Using PET-OMAD-S in UPET, we calculate the formation energy of 12 crystals that contain tellurium one at a time until one comes to -0.640 eV/atom, within 0.030 eV/atom. The table below lists the known mean atomic mass of each candidate.

| candidate | structure | mean atomic mass (u) |
|---|---|---|
| BeCd3TeSe3 | P3m1 | 88.84 |
| Mg2ZnCdTe4 | P1 | 92.10 |
| NaAuTe | P6_3/mmc | 115.85 |
| Mg4Te2SeS | R3m | 57.93 |
| ZnCdHg2Te4 | Cm | 136.17 |
| ZnTe | wurtzite | 96.49 |
| Pb4Te3Se | C2/m | 161.32 |
| NaMg2AlTe4 | I-42m | 76.12 |
| Zn6Te5S | P31m | 88.53 |
| Sc2GeTeSeS2 | Imm2 | 61.89 |
| Mg4Te2SeS | Aem2 | 57.93 |
| Sn6Te3SeS2 | Pmmm | 103.18 |

Previous results for crystals that contain tellurium point to a simple trend, in which those with a higher mean atomic mass mostly also have a higher formation energy. The choice of candidates follows this trend.

The first candidate is ZnCdHg2Te4, and its formation energy comes out as -0.252 eV/atom. The result is above the target, so we pick a crystal with a lower mean atomic mass. ZnTe, at 96.49 u, gives -0.401 eV/atom. To bring the result down, we choose NaMg2AlTe4, whose mean atomic mass is lower at 76.12 u. The calculation gives -0.706 eV/atom. From the last two results, a straight line reaches the target at a mean atomic mass of about 80.53 u. We take Zn6Te5S (88.53 u), the nearest remaining candidate, and get -0.453 eV/atom. After four runs, the search stops without finding the crystal. The rule behind the search places its mean atomic mass between 76.12 u and 88.53 u, and no candidate left untried has a value there. The nearest we came was NaMg2AlTe4, with -0.706 eV/atom.